Targeting a prescribed density of Li2S (antifluorite) via the share of S replaced by Se

At which share of S replaced by Se does Li2S (antifluorite) attain a density of 2.68 g/cm³ (tolerance 0.05 g/cm³)? This is addressed with r2SCAN calculations performed in GPAW 26.7.0. Calculations are available only at the following settings: 0, 25, 50, 75 and 100 %.

Starting at 100 %, the calculation returns 2.85 g/cm³. An extreme setting was tried first. Its result was too high, which leaves only the settings on one side of it. Of these, 75 % is run next and gives 2.58 g/cm³. The search ends without a match. Adjacent settings 75 % and 100 % bracket the target of 2.68 g/cm³, yet both results fall outside the tolerance. The nearest result is 2.58 g/cm³, from 75 %, and a straight line between the two reaches the target near 84 %.